Target: a density of 14.12 g/cm³ for Mo (bcc), within 0.30 g/cm³. The share of Mo replaced by Ta is varied, and each run is calculated with LDA in VASP 6.6.1. Results can be obtained for 0, 37.5, 50, 75 and 100 %, but not for intermediate or other settings.

We start at 100 % and obtain 17.36 g/cm³. With the value of the first run too high at the extreme setting, the search can proceed in one direction only. It continues with 50 %, giving 14.31 g/cm³. The result meets the target of 14.12 g/cm³ within tolerance, so the search stops here, after two runs.